To find the share of S replaced by Te at which BaS (rock salt) has a mean nearest-neighbour distance of 3.458 Å (within 0.020 Å), I ran a series of PBEsol calculations with VASP. The choice is restricted to 0, 25, 50, 75 and 100 %, since those are the only settings at which runs can be made.

Starting at 0 %, the calculation yields 3.166 Å.
The first run used the setting at the very end of the range, and its result was too low, so the search continued with the settings on the only side left, beginning with 50 %. It gave 3.336 Å.
Following a linear estimate based on the last two runs, the target lies near 86 %. The nearest available choice, 75 %, gives 3.408 Å.
From a straight line through the last two runs, the target should be met at around 92 %. The closest setting is 100 %, and it gives 3.472 Å.
That meets the target within the tolerance, so we can stop here.

To keep track of everything, I have put all the runs in one table, in the order they were done.

```
share replaced (%)  mean nearest-neighbour distance (Å)
0                                                 3.166
50                                                3.336
75                                                3.408
100                                               3.472
```